## Screening volumes per atom of crystals that contain fluorine

The aim is a volume per atom of 18.7 Å³, within 0.6 Å³, among 8 crystals that contain fluorine. Each candidate gets its own BLYP+D3(BJ) calculation in VASP. The mean atomic mass of each candidate is already known and is listed below.

| candidate | structure | mean atomic mass (u) |
|---|---|---|
| TlF | I4/mmm | 112 |
| LiF | CsCl type | 13 |
| TiNF | Pmmn | 27 |
| KF | rock salt | 29 |
| ScF3 | ReO3 type | 25 |
| CdF2 | fluorite | 50 |
| Ba2IBrF2 | P4mm | 87 |
| PbF2 | fluorite | 82 |

For crystals that contain fluorine, past results show a higher mean atomic mass usually together with a larger volume per atom. Candidates are picked accordingly.

Starting with ScF3, the result is 16.8 Å³. With the value too low, KF comes next for its higher mean atomic mass of 29 u, and it gives 18.6 Å³. This is the crystal we were looking for, so the search stops here.